The question here is at which biaxial strain in the (0001) plane the volume per atom of Si3Ge2Sn (P3m1) comes to 22.644 Å³, to within 0.030 Å³. Calculations with LDA in CP2K 2026.2 are used to find it. The settings open to us are limited to -0.5, 0, +0.5 and +1 %, so only these can be considered.

We start with 0 % and obtain 22.307 Å³. We know that stretching a crystal usually gives it more volume. With the current value too low, this points to +0.5 % as the next setting, and the run there gives 22.485 Å³. By a linear estimate through the last two runs, the target lies near +0.95 %. The run at +1 %, the nearest available setting, gives 22.665 Å³. This value is close enough to the target, so the search is finished.